The goal is a volume per atom of 15.925 Å³ for K2NaScF6 (P4/mmm), within 0.030 Å³, by adjusting the biaxial strain in the (110) plane. The runs below were done with PET-OMat-S in UPET. The set of settings is fixed at -0.8, 0, +0.8 and +1.6 %, and runs outside that set are not possible.

The first run, at 0 %, gives 16.093 Å³. The value so far is too high. Since stretching a crystal usually gives it more volume, the next setting to try is -0.8 %, which gives 15.912 Å³. This result is close enough to 15.925 Å³, and the search ends after two runs. Exactly 15.925 Å³ would lie at about -0.743 %, judging by interpolation between the runs.